Calculations with PBEsol in VASP 6.6.1 determine at which biaxial strain in the (110) plane the density of ZnIn4CdO8 (F-43m) reaches 6.87 g/cm³ within 0.01 g/cm³. Runs exist for -1, 0, +1 and +2 % and for no other setting.

We start at 0 %, which gives 6.79 g/cm³.

The current value is too low, and stretching a crystal usually lowers its density. Accordingly, -1 % is tried next and yields 6.86 g/cm³.

This meets the target within tolerance, which ends the search.